Tuning the density of Ba4TaGaO8 (C2/m) by strain along [100] under uniaxial stress

This search concerned the strain along [100] under uniaxial stress needed for Ba4TaGaO8 (C2/m) to reach a density of 6.676 g/cm³, within 0.005 g/cm³. The density was calculated with PBE, using VASP. Only the settings 0, +1.2, +2.4 and +3.6 % were available for the runs.

Starting at +3.6 %, the first result was 6.642 g/cm³. The result up to this point had been too low. As stretching a crystal usually lowers its density, +1.2 % lay on the side that should correct this, and it gave 6.713 g/cm³.

Drawing a straight line through the last two results placed the target near +2.5 %. The closest setting available was +2.4 %, and it gave 6.679 g/cm³. That value was close enough to 6.676 g/cm³, and no further runs were made. In total the search took three runs.